The aim is to find a crystal among 9 crystals that contain nitrogen whose mean nearest-neighbour distance is 1.989 Å, accurate to 0.020 Å. Candidates are run one at a time with PET-OMat-S in UPET 0.3.1. Below, each candidate is listed with its known mean atomic mass.

| candidate | structure | mean atomic mass (u) |
|---|---|---|
| ZrHfWN3 | Imm2 | 82.6 |
| Ta3Nb3PN5 | C2 | 76.9 |
| VInAsN | P3m1 | 63.7 |
| Al2B3N5 | C2 | 15.6 |
| Nb2N | CdI2 type | 66.6 |
| TaMo3N4 | C2/m | 65.6 |
| ZrTi2WN4 | P2/m | 53.4 |
| Al2GaBN4 | Aem2 | 23.8 |
| GaIn2N3 | Cmc2_1 | 56.9 |

Earlier results for crystals that contain nitrogen show that those with a higher mean atomic mass mostly have a larger mean nearest-neighbour distance, which guides the choice.

The first candidate is Al2B3N5, and its mean nearest-neighbour distance comes out as 1.648 Å. The value falls short of the target, which points to a higher mean atomic mass. The next candidate is ZrTi2WN4, with 53.4 u, giving 2.148 Å. The result is too high. Choosing a lower mean atomic mass, we take Al2GaBN4, whose mean atomic mass is 23.8 u, and get 1.736 Å. The results gathered so far, together with the search rule, narrow the mean atomic mass of the wanted crystal to between 23.8 u and 53.4 u. As there are no untried candidates in that range, the search ends here. The closest we got was ZrTi2WN4's value of 2.148 Å.